Using r2SCAN in VASP, we calculate the degree of spin polarisation near the Fermi level of 8 crystals that contain tungsten one at a time until one reaches 55 %, within 3 %. Previous calculations supply the mean nearest-neighbour distance for all candidates, which the table shows.

| candidate | structure | mean nearest-neighbour distance (Å) |
|---|---|---|
| Ba2CoWO6 | Fm-3m | 2.1401 |
| CoW | CsCl type | 2.5975 |
| Ni7W | Fm-3m | 2.5061 |
| Sr2CoWO6 | Fm-3m | 2.1086 |
| Ca2CoWO6 | Fm-3m | 2.0871 |
| FeW3 | Fm-3m | 2.6919 |
| FeW3 | R-3m | 2.6661 |
| Co3W | Cu3Au type | 2.5169 |

The choice follows a trend seen in earlier results for crystals that contain tungsten. Those with a larger mean nearest-neighbour distance mostly have a lower degree of spin polarisation near the Fermi level.

Our first choice, FeW3 (Fm-3m), yields 22 %.

The value is too low. Next comes Ni7W, whose mean nearest-neighbour distance of 2.5061 Å is smaller, and it gives 44 %.

We need a higher value, so we choose Ba2CoWO6, with a smaller mean nearest-neighbour distance of 2.1401 Å. Its result is 100 %.

The three runs do not produce a match. We expect the wanted crystal to have a mean nearest-neighbour distance between 2.1401 Å and 2.5061 Å, based on the results so far and the guiding rule, yet no untried candidate falls between these values. The closest result remains 44 %, for Ni7W.